There are 14 crystals of space group Cm. We need one with a formation energy of -0.329 eV/atom within 0.040 eV/atom. Each candidate is run separately with PBE+D3(BJ) in GPAW 26.7.0.

Volume per atom for each candidate, known from earlier calculations:

| candidate | volume per atom (Å³) |
|---|---|
| In3SbAsP | 29.3 |
| GaIn2Se2S | 26.7 |
| Al2SeS | 23.0 |
| ZrSnSe2S2 | 23.8 |
| Sb6Te4Se3S2 | 27.8 |
| Al2Ga3As4P | 22.5 |
| Ga5InTe5Se | 29.6 |
| ReMo2S6 | 17.0 |
| Ga6Se5S | 24.2 |
| ZrMoS4 | 18.8 |
| NbSn2Se2S4 | 22.8 |
| HfSnTeSe3 | 26.7 |
| Hf3TaSe7S | 22.9 |
| GaIn3Se4 | 27.9 |

For crystals of space group Cm, earlier results show a trend: those with a larger volume per atom mostly have a higher formation energy. The search uses this.

The first run is on ZrSnSe2S2. It gives -0.924 eV/atom.

Below target. Next candidate: Ga5InTe5Se, whose volume per atom is larger at 29.6 Å³. Result: -0.336 eV/atom.

This is the crystal in question, and the search is done.